Searching crystals of space group I4/mmm for a target volume per atom

The aim is to find, among 10 crystals of space group I4/mmm, a crystal whose volume per atom comes to 17.96 Å³ within 0.50 Å³. The volume per atom of one candidate at a time is calculated with revPBE+D3(BJ) in VASP 6.6.1. For every candidate, the mean atomic mass is known in advance and is listed in the following table.

```
candidate  mean atomic mass (u)
TiAl3                      32.2
MoSi2                      50.7
Sn                        118.7
I                         126.9
In                        114.8
Sb                        121.8
Ga                         69.7
Cu                         63.5
SrCu2As2                   72.9
WSi2                       80.0
```

The choice of candidates followed a trend seen in earlier results for crystals of space group I4/mmm, where a higher mean atomic mass mostly comes with a larger volume per atom.

Calculating TiAl3 first yields a volume per atom of 14.95 Å³. That result is too low, so the next candidate is a crystal with a higher mean atomic mass: MoSi2, whose mean atomic mass is 50.7 u. It gives 12.83 Å³. The result for MoSi2 moved away from the target, against the rule of thumb, which shows that the mean atomic mass is not all that matters. The search continues from here. Being below the target, this calls for a higher mean atomic mass. The next candidate is therefore SrCu2As2, whose mean atomic mass of 72.9 u leads to 18.09 Å³. This crystal is the one that was looked for, and the search stopped here.